At which biaxial strain in the (001) plane does the density of Al2Au (antifluorite) come to 7.499 g/cm³, within 0.008 g/cm³? Calculations with SevenNet-l3i5 in SevenNet answer this. Runs are available only at the following settings: -1, 0, +1 and +2 %.

A first run at +2 % yields 7.397 g/cm³. At this point the value is too low. We know that stretching a crystal usually lowers its density. Following that, the next choice is +1 %, and the result is 7.440 g/cm³.

Drawing a straight line through the last two results puts the target near −0.4 %. The closest setting on offer is 0 %, and it gives 7.479 g/cm³. The direction was right, but the step was too small. At −1 %, further along, the result is 7.517 g/cm³. No setting meets the tolerance. The target of 7.499 g/cm³ lies between the results for −1 % and 0 %, but neither is close enough. The closest is −1 %, with 7.517 g/cm³. A straight line between the two results reaches 7.499 g/cm³ at about −0.5 %.